The target is a minimum direct gap of 1.553 eV for Mg2ZnHgTe4 (R3m), within 0.010 eV. We calculate with PBE in Quantum ESPRESSO 7.5 to locate the thickness of a film with (11-20) faces that gives it. Runs are available at 4.6, 6.9, 9.1 and 11.4 Å and at no other setting.

A first calculation at 11.4 Å gives 1.350 eV.

With the first run at an end setting already too low, the search continues in the one direction left open. It tries 9.1 Å and obtains 1.548 eV. This falls inside the tolerance, and no further run is needed.